Search over pressure for In3Ni8Bi (P-6m2), target mean nearest-neighbour distance 2.5272 Å within 0.0020 Å, using SevenNet-0 in SevenNet. Runs are possible only at 0, 1.5, 3 and 6 GPa.

The first setting, 0 GPa, gives 2.5446 Å.

The value is too high. Since pressure usually brings the atoms closer together, the next setting is 3 GPa, which gives 2.5267 Å.

The target of 2.5272 Å is met within tolerance, so the search stops here.